We seek, among 11 crystals of space group I4/mmm, a crystal whose formation energy is -0.97 eV/atom to within 0.05 eV/atom. Each candidate is calculated in turn using LAK in VASP. For each candidate, the mean nearest-neighbour distance from earlier calculations is:

```json
[
  {"candidate": "AlAu2", "mean nearest-neighbour distance (Å)": 2.76},
  {"candidate": "NbGe2", "mean nearest-neighbour distance (Å)": 2.81},
  {"candidate": "LaRu2Si2", "mean nearest-neighbour distance (Å)": 2.58},
  {"candidate": "In2TeO2", "mean nearest-neighbour distance (Å)": 2.45},
  {"candidate": "HfCr2N3", "mean nearest-neighbour distance (Å)": 2.10},
  {"candidate": "TaNbRu2", "mean nearest-neighbour distance (Å)": 2.78},
  {"candidate": "Sc2TeO2", "mean nearest-neighbour distance (Å)": 2.36},
  {"candidate": "Hf2Cu", "mean nearest-neighbour distance (Å)": 2.88},
  {"candidate": "YRu2Si2", "mean nearest-neighbour distance (Å)": 2.54},
  {"candidate": "W3Mo2", "mean nearest-neighbour distance (Å)": 2.76},
  {"candidate": "Hf2Ag", "mean nearest-neighbour distance (Å)": 3.07}
]
```

Earlier results for crystals of space group I4/mmm show that those with a larger mean nearest-neighbour distance mostly have a higher formation energy. This guides the choice of the next candidate. Start with HfCr2N3. The result is -1.13 eV/atom. The result is below target, so a larger mean nearest-neighbour distance is called for. Sc2TeO2 has 2.36 Å and comes out at -2.95 eV/atom. The rule of thumb fails for Sc2TeO2: its result is further from the target. The mean nearest-neighbour distance does not account for everything, so the search goes on. Since the result lies below the target, the next candidate should have a larger mean nearest-neighbour distance. The crystal Hf2Ag, with 3.07 Å, gives -0.02 eV/atom. A linear estimate based on the last two runs points to a mean nearest-neighbour distance of about 2.84 Å. NbGe2, at 2.81 Å, is the nearest remaining choice and gives -0.17 eV/atom. This result is too high. A crystal with a smaller mean nearest-neighbour distance is tried next. That is YRu2Si2, with a mean nearest-neighbour distance of 2.54 Å. It gives -0.95 eV/atom. This crystal is the one sought, and the search ends.